This search targets a density of 11.99 g/cm³ (within 0.40 g/cm³) among 16 crystals of space group R-3m that contain nitrogen. I calculate candidates one by one with PBE in Quantum ESPRESSO.

Below, the candidates are listed with their mean atomic mass, which is already known.

\begin{tabular}{lr}
\hline
candidate & mean atomic mass (u) \\
\hline
ZrWN2 & 75.8 \\
Al2PN & 24.7 \\
Hf3TiN4 & 79.9 \\
Y3InN4 & 54.7 \\
TaAgN2 & 79.2 \\
TaAuN2 & 101.5 \\
YSc6N7 & 32.6 \\
ZrNbN2 & 53.0 \\
CaCN2 & 20.0 \\
Ti4CrN5 & 31.3 \\
Hf2CN & 95.7 \\
TaCuN2 & 68.1 \\
In3NO3 & 58.1 \\
NaNbN2 & 36.0 \\
InAlN2 & 42.5 \\
Sc6AlN7 & 28.2 \\
\hline
\end{tabular}

In earlier results for crystals of space group R-3m that contain nitrogen, candidates with a higher mean atomic mass mostly showed a higher density. I choose the next candidate accordingly.

TaCuN2 is calculated first and gives 9.00 g/cm³. The result falls short of the target. I therefore choose Hf2CN, whose mean atomic mass is higher at 95.7 u, and obtain 13.06 g/cm³. Following a straight line through the last two results, the target should lie near a mean atomic mass of 88.4 u. The closest remaining candidate, Hf3TiN4 at 79.9 u, gives 11.82 g/cm³. This crystal matches the target of 11.99 g/cm³ within the tolerance, so it is the one I was looking for. The search took three runs.